# Density of HfSnSe2S2 (P3m1) as a function of biaxial strain in the (0001) plane

The question addressed is at which biaxial strain in the (0001) plane the density of HfSnSe2S2 (P3m1) comes to 5.670 g/cm³, within 0.010 g/cm³. It is answered with optB88-vdW calculations in CP2K 2026.2. No settings other than -1, 0, +1 and +2 % can be used for runs.

The search is started at 0 %, where 5.779 g/cm³ is obtained. Because stretching a crystal usually lowers its density, and the value so far is too high, the search was moved to +2 %. A value of 5.632 g/cm³ was found. A run at +1 % follows, as the target lies between the results at 0 % and +2 %. The value obtained is 5.704 g/cm³. No setting gives a result within the tolerance. The target of 5.670 g/cm³ lies between the results for the neighbouring settings +1 % and +2 %, but neither is close enough. The closest is +1 %, with 5.704 g/cm³. A straight line between the two results reaches 5.670 g/cm³ at about +1.5 %.